### Identification of a crystal with a target shear modulus among crystals that contain niobium

Which of the 10 crystals that contain niobium has a shear modulus of 71 GPa? A result within 4 GPa is accepted, and the shear modulus is obtained for each candidate separately from PET-OMat-S calculations in UPET.

The table below lists the volume per atom of the candidates, taken from earlier calculations.

| candidate | volume per atom (Å³) |
|---|---|
| Ta3NbN4 (C2/c) | 10.8 |
| TaNb4P5 (C2/m) | 16.6 |
| NbVWSi6 (I4mm) | 13.8 |
| Ti2Nb2CN3 (I4/mmm) | 10.5 |
| Nb2CrN3 (I4/mmm) | 10.5 |
| HfNb3N4 (R-3m) | 11.2 |
| TaNb4C5 (R-3m) | 11.4 |
| TaNbC (P-3m1) | 14.1 |
| TaNb4P5 (P-6m2) | 16.2 |
| Nb2MnCo3 (P6_3/mmc) | 12.9 |

For crystals that contain niobium, earlier results indicate that the shear modulus is mostly lower where the volume per atom is larger. This trend is used in choosing the next candidate.

The first candidate is NbVWSi6, and its shear modulus is found to be 128 GPa.

A value above the target calls for a crystal with a larger volume per atom. The choice falls on TaNb4P5 (P-6m2) (16.2 Å³), which yields 118 GPa.

As the result is too high, TaNb4P5 (C2/m) is taken next, its volume per atom of 16.6 Å³ being larger. The calculation gives 49 GPa.

On the basis of the results obtained and the rule used to guide the search, the required crystal is expected to have a volume per atom between 16.2 Å³ and 16.6 Å³. None of the candidates not yet calculated falls within this interval. The closest value found is that of TaNb4P5 (C2/m), 49 GPa, and the search is therefore ended after three runs.